### Which strain along [0001] under uniaxial stress gives Ti4AlCoN2 (P-6m2) the density we want?

The goal is to find the strain along [0001] under uniaxial stress that brings the density of Ti4AlCoN2 (P-6m2) to 5.098 g/cm³, with a tolerance of 0.008 g/cm³. Each run is an r2SCAN calculation in GPAW 26.7.0. Keep in mind that runs exist for -3, -1.5, 0, +1.5 and +3 % only.

Our first run is at -3 %. The result is 5.223 g/cm³. We move to -1.5 %, since the value so far is too high and stretching a crystal usually lowers its density. This run gives 5.185 g/cm³.

The linear estimate from the last two runs is about +1.9 %. Of the available settings, +1.5 % is nearest. It gives 5.101 g/cm³. The result is within the tolerance, and the search is finished after three runs.